This search concerns CoNi (P4/mmm) and its density of states near the Fermi level. The target is 1.329 states/eV per atom, with a tolerance of 0.003 states/eV per atom. The setting to vary is the thickness of a film with (110) faces, and the runs use PBEsol in VASP. We can run calculations at the following settings only: 5.1, 6.9, 8.6 and 10.3 Å.

At 5.1 Å, the first run gives 1.544 states/eV per atom. With the starting setting at the edge of what is available and its result above the target, the search can only proceed in one direction. It moves to 8.6 Å, where the calculation returns 1.328 states/eV per atom. This value is close enough to 1.329 states/eV per atom. The search ends after two runs.